The search covers 10 crystals of space group P-4m2 and seeks a minimum optical phonon frequency of 119 cm⁻¹, within 4 cm⁻¹, using vdW-DF-cx in SIESTA for one candidate after another.

The following table gives the bulk modulus of each candidate from earlier calculations.

| candidate | bulk modulus (GPa) |
|---|---|
| GaTlSb2 | 39 |
| Al2SbAs | 59 |
| Al3CuP2Se2 | 76 |
| In2SbP | 50 |
| Al3CuP2Te2 | 68 |
| HfSiC2 | 175 |
| In2SbAs | 47 |
| TlNiSb2 | 45 |
| GeSnPb2 | 37 |
| HfSnC2 | 136 |

The search relies on a trend from earlier results for crystals of space group P-4m2: where the bulk modulus is higher, the minimum optical phonon frequency is mostly higher as well. Starting with In2SbP, the search obtains 43 cm⁻¹. That is too low, so the next candidate has a higher bulk modulus: HfSnC2, with a bulk modulus of 136 GPa. It gives 117 cm⁻¹. The search ends here, after two runs, with this crystal as the answer.